At which biaxial strain in the (0001) plane does the density of states near the Fermi level of ReMoSeS3 (P3m1) come to 0.49 states/eV per atom, within 0.02 states/eV per atom? We run PBE+D3(BJ) calculations in GPAW to find out. We restrict the search to -3, -1.5, 0, +1.5 and +3 %, since the setup allows runs at these settings only.

The first run, at 0 %, gives 0.41 states/eV per atom. This is too low, and one run does not show which way to go, so we make a second run at -3 %. It gives 0.25 states/eV per atom.

By a linear estimate, the target lies at about +1.5 %. The run at +1.5 %, the nearest available setting, gives 0.48 states/eV per atom. This lies within the tolerance, and the search closes after three runs.